**Dependence of the density of AgSbPCl (Amm2) on pressure**

The pressure at which the density of AgSbPCl (Amm2) reaches 6.073 g/cm³, within 0.020 g/cm³, is determined from LDA calculations performed with SIESTA. The accessible settings were limited to 0, 1.5, 3 and 4.5 GPa, and no intermediate values were considered.

At 0 GPa, a value of 5.954 g/cm³ is obtained. 1.5 GPa was tried next, because the value so far was too low and pressure raises the density. It gave 6.086 g/cm³. The tolerance is therefore satisfied, and the search was completed after two runs.